This search fixes the strain along [010] under uniaxial stress for which MgHfSi2O7 (C2) reaches a band gap of 4.656 eV, give or take 0.020 eV. Calculations: PBE, VASP. The setup allows runs at -3, -1.5, 0, +1.5 and +3 % and at no other settings.

We begin with 0 %, which yields 4.898 eV. The result lies above the target. To find out which way to go, we run at +1.5 % and get 4.789 eV. From the last two runs a straight line gives roughly +3.3 %. We take +3 % as the nearest setting. Result: 4.667 eV. That is within the tolerance. The search takes three runs in total.